We searched 10 sheets that contain hafnium for a crystal whose minimum direct gap equals 1.5 eV to within 0.1 eV, calculating one candidate at a time with r2SCAN+D3(BJ) in VASP 6.6.1. For each candidate, the mean nearest-neighbour distance was already available from earlier calculations and is listed here.

| candidate | form | mean nearest-neighbour distance (Å) |
|---|---|---|
| ZrHfSe3S | 3 layers | 2.608 |
| HfPtSe2S2 | single layer | 2.470 |
| HfPtS4 | 2 layers | 2.424 |
| HfSn2Se5S | single layer | 2.652 |
| ZrHf4S10 | 2 layers | 2.536 |
| Hf2TeSeS2 | 2 layers | 2.611 |
| ZrHfSe2S2 | single layer | 2.584 |
| HfPt3Te4Se4 | single layer | 2.597 |
| Hf2Se3S | 3 layers | 2.598 |
| ZrHf3Se3S5 | single layer | 2.570 |

Among sheets that contain hafnium, earlier results showed that the minimum direct gap was mostly smaller where the mean nearest-neighbour distance was larger, and candidates were chosen accordingly. A first calculation for Hf2Se3S yielded a minimum direct gap of 1.0 eV. The next candidate, HfPtSe2S2, was chosen for its smaller mean nearest-neighbour distance of 2.470 Å, because the previous value was too low. It gave 1.2 eV. The value was below the target. A crystal with a smaller mean nearest-neighbour distance, HfPtS4 at 2.424 Å, was calculated next and yielded 1.4 eV. This matched the target of 1.5 eV within the tolerance, so this crystal was the one being looked for.